# Finding the biaxial strain in the (001) plane that gives MgZn5O6 (Cm) a chosen volume per atom

My aim was to find the biaxial strain in the (001) plane for which the volume per atom of MgZn5O6 (Cm) comes to 11.520 Å³ with an accuracy of 0.020 Å³. I did this with rigid-ion Morse in LAMMPS. My calculations are limited to the settings -2.25, -1.5, -0.75 and 0 %.

My first run, at 0 %, gave 11.700 Å³. The value so far was too high. Since stretching a crystal usually gives it more volume, I moved to -0.75 %, which gave 11.627 Å³. A straight line through the last two runs reaches the target at about -1.85 %. The nearest setting I could use was -1.5 %, and it gave 11.549 Å³. The value was getting closer but had not reached the target yet. I therefore tried -2.25 %, a bit further on, which gave 11.466 Å³. Neither -2.25 % nor -1.5 % gives a result within the tolerance of the target, although the target of 11.520 Å³ lies between their results and the two settings are neighbours. The best I could get was 11.549 Å³ with -1.5 %. A straight line between the two results reaches the target at roughly -1.76 %.